I looked for the pressure that gives NbBiC2 (P6_3mc) a lattice parameter a of 3.4661 Å, allowing 0.0009 Å either way. The calculations use r2SCAN+D3(BJ)-ATM in the unnamed code. The available runs cover 0, 0.5, 1 and 2 GPa and nothing in between.

My first calculation is at 2 GPa. It gives 3.4486 Å. At this point the value was too low, and it is known that pressure usually shortens the lattice parameters. Following that, I tried 1 GPa, which gave 3.4567 Å.

By a linear estimate from the last two runs, the target lies near −0.16 GPa. I run the closest available setting, 0 GPa, and get 3.4661 Å. That is close enough, so no further runs were needed.